The task was to find a crystal with an effective electron mass of 0.093 mₑ, within 0.020 mₑ, among 10 crystals that contain tellurium. Calculations used PBE in VASP, one crystal after another.

The band gap of every candidate was already known from earlier calculations. Here they are.

```
candidate           band gap (eV)
Zn5TeS4 (I-4m2)             0.938
ZnCd3Te2Se2 (Fmm2)          0.451
SnTe2O6 (Pa-3)              3.171
Mg8Te3SeS4 (P3m1)           1.694
Zn3TeO2 (Cmc2_1)            0.353
Mg8TeSe3S4 (P3m1)           1.286
InBiTeS2 (Imm2)             1.244
Zn5Te3Se2 (Cm)              0.861
CsKTeCl6 (F-43m)            2.683
Mg4Te2SeS (I4/mmm)          0.950
```

We relied on a trend seen in crystals that contain tellurium. Where the band gap was larger, the effective electron mass was mostly larger too. The next candidate was picked on that basis.

A first calculation on ZnCd3Te2Se2 gave an effective electron mass of 0.052 mₑ. The value fell short, so we moved to a larger band gap. Zn5Te3Se2, at 0.861 eV, gave 0.079 mₑ. That result lay within the tolerance. This was the crystal looked for, found after two runs.